Which biaxial strain in the plane normal to [111] brings the volume per atom of GaSb (zinc blende) to a set value?

We look for the biaxial strain in the plane normal to [111] that brings the volume per atom of GaSb (zinc blende) to 30.20 Å³, with a tolerance of 0.08 Å³. Each run uses PBE in the unnamed plane-wave code. You can run the calculation only at -2.5, -2.08, -1.67, -1.25, -0.83, -0.42, 0, +0.42, +0.83, +1.25, +1.67 and +2.5 %.

You start at +1.67 % and obtain 30.77 Å³. The current value is too high. From physics we know that stretching a crystal usually gives it more volume, so +1.25 % is the sensible next choice. It yields 30.57 Å³. Drawing a straight line through the last two results puts the target near +0.47 %. The run at +0.42 %, the nearest setting, gives 30.18 Å³. That meets the target within the tolerance. The search ends here, after three runs.